Minimum direct gap of TaNbN2 (C2) as a function of strain along [100] under uniaxial stress

Calculations with WC in SIESTA are used to find the strain along [100] under uniaxial stress at which TaNbN2 (C2) has a minimum direct gap of 0.440 eV, within 0.010 eV. Structural relaxation had been carried out separately, with PBE, prior to these calculations. The available settings are limited to -3.6, -2.4, -1.2 and 0 %.

The first run, at 0 %, gives 0.515 eV. The first run was made at one end of the available settings, and its value was too high. Only settings on one side remain, so −2.4 % was run next. It gave 0.372 eV. The last two runs, joined by a straight line, point to about −1.3 %. The nearest setting that can be used is −1.2 %, where 0.447 eV is found. With this, 0.440 eV is reached within the tolerance, and no further setting is tried.